For Si (diamond), we seek the thickness of a hydrogen-capped film with (111) faces that yields an electron affinity of 3.561 eV to within 0.009 eV, by means of HSE06@PBE calculations in GPAW 26.7.0. All structures had been optimised with PBEsol before the present calculations. Runs are available exclusively at 9.4, 12.6, 15.7 and 18.8 Å, and no intermediate settings were examined.

At 18.8 Å, the first run returns 3.597 eV. The starting setting lay at the end of the available range and produced a value that was too high. Only settings on one side are thus admissible, and 12.6 Å, tested next, gives 3.499 eV. The results at 12.6 Å and 18.8 Å bracket the target. A run at 15.7 Å, lying between the two, returns 3.556 eV. The search is complete: 15.7 Å gives 3.556 eV, meeting the target after three runs.

For reference, the complete set of runs is given below in order of execution.

```
thickness (Å)  electron affinity (eV)
18.8                            3.597
12.6                            3.499
15.7                            3.556
```